**Net spin moment per atom of FePt (P4/mmm) as a function of pressure**

At which pressure does the net spin moment per atom of FePt (P4/mmm) equal 1.57 μB, within 0.01 μB? LDA calculations in FLEUR are used to answer this. Structural relaxation had been carried out beforehand with PBE. Runs are available at 0, 5, 10 and 20 GPa and at no intermediate or further settings.

A first run at 0 GPa results in 1.59 μB. The first run used a setting at one end of the available range, and the result was too high. Only settings on one side are therefore left, and 5 GPa was run next. It gave 1.57 μB. This meets the target within the tolerance. The search stops here, with two runs made in total.